# Locating a crystal with a given bulk modulus among crystals of space group P3m1 that contain selenium

Which of 10 crystals of space group P3m1 that contain selenium has a bulk modulus of 51.5 GPa, to within 0.7 GPa? The bulk modulus is calculated for one candidate at a time, with PBEsol in Quantum ESPRESSO 7.5.

From previous calculations we already know the mean nearest-neighbour distance of each candidate. These values are collected in the following table.

```
candidate   mean nearest-neighbour distance (Å)
ZnCdSeS                                  2.4387
MgCdSe2                                  2.5926
MgHgSe2                                  2.6004
Hg4Se3S                                  2.6157
ZnCd3TeSe3                               2.5881
MgZnSe2                                  2.4719
Mg3TeSeS                                 2.5448
Cd2TeSe                                  2.6830
Zn3CdSeS3                                2.3489
Hg2SeS                                   2.5758
```

Previous work on crystals of space group P3m1 that contain selenium shows that a larger mean nearest-neighbour distance mostly comes with a lower bulk modulus, which gives us a sensible order in which to try the candidates.

1. Our first candidate, MgHgSe2, gives 48.9 GPa.
2. Too low. A smaller mean nearest-neighbour distance should help, so Hg2SeS is next, with a mean nearest-neighbour distance of 2.5758 Å. It gives 54.9 GPa.
3. The last two results, joined by a straight line, point to a mean nearest-neighbour distance near 2.5897 Å. We therefore try ZnCd3TeSe3 (2.5881 Å), the nearest remaining candidate, and obtain 51.9 GPa.

This is the crystal we were looking for, so the search stops here.